Which of 10 crystals of space group Pm has a mean nearest-neighbour distance of 2.7134 Å, to within 0.0100 Å? We calculate the mean nearest-neighbour distance one candidate at a time with r2SCAN+D3(BJ) in VASP.

The mean atomic mass is already known for every candidate and is listed below.

| candidate | mean atomic mass (u) |
|---|---|
| Ag2C2SN2O | 39 |
| Hg4SeS3 | 122 |
| PtW2MoTe8 | 140 |
| Ge4Se7S | 73 |
| Al8Se7S | 50 |
| Hf2Sn2Se3S5 | 83 |
| WMo3Te7Se | 120 |
| Ti2Sn2Se3S5 | 61 |
| Ga4In4Se7S | 83 |
| Zr2Sn2Se3S5 | 68 |

For crystals of space group Pm, earlier results suggest that the mean atomic mass and the mean nearest-neighbour distance tend to rise together. That helps in choosing which candidate to try.

First we calculate Zr2Sn2Se3S5 and obtain 2.5844 Å. We need a higher value, so we choose Hf2Sn2Se3S5 with its higher mean atomic mass of 83 u. It gives 2.5737 Å. With Hf2Sn2Se3S5, we moved away from the target, which the rule of thumb did not predict. The mean atomic mass alone does not decide the outcome. The search continues. We need a higher value, so we choose WMo3Te7Se with its higher mean atomic mass of 120 u. It gives 2.7106 Å. This crystal meets the target of 2.7134 Å, so the search stops after three runs.